Our goal here: a mean nearest-neighbour distance of 2.3693 Å for NaInGeS4 (P6_3), within 0.0010 Å, by choosing the right pressure. All runs are done with PBE in GPAW. The settings we are able to run are 0, 2, 4 and 8 GPa, and no others.

Our starting point is 0 GPa, with a result of 2.3723 Å. A value that is too high has to be corrected, and because pressure usually brings the atoms closer together, the correction means going to 2 GPa. That run gives 2.3689 Å. This is within the tolerance of the target, so the search stops here.